## Choosing the strain along [010] under uniaxial stress that gives Ca3GeS (Imma) a target volume per atom

At which strain along [010] under uniaxial stress does Ca3GeS (Imma) reach a volume per atom of 27.947 Å³, within 0.040 Å³? This is answered with r2SCAN calculations in the unnamed plane-wave code. Only the settings -4.5, -3, -1.5 and 0 % are available for calculation.

The first run, at -1.5 %, gives 28.177 Å³. The search has so far given a value that is too high. We used the fact that stretching a crystal usually gives it more volume to choose the next setting. That setting is -4.5 %. The result is 27.667 Å³. From a straight line through the last two results, the target lies at about -2.9 %. The next run is at -3 % and gives 27.923 Å³. The target is met within the tolerance. The search ends with this run.